LiCu3 (I4/mmm): the biaxial strain in the (110) plane at which a target volume per atom is reached

The question is at which biaxial strain in the (110) plane the volume per atom of LiCu3 (I4/mmm) reaches 12.04 Å³, within 0.01 Å³. It is answered by PBE calculations in VASP. The runs are restricted to -1.5, -1, -0.5 and 0 %.

First, -1.5 % is tried. This gives 11.91 Å³. Because stretching a crystal usually gives it more volume, a value that is too low indicates on which side the next setting should lie. The setting -0.5 % was taken and yielded 12.04 Å³. The target of 12.04 Å³ is reached within the tolerance. No further settings were tried.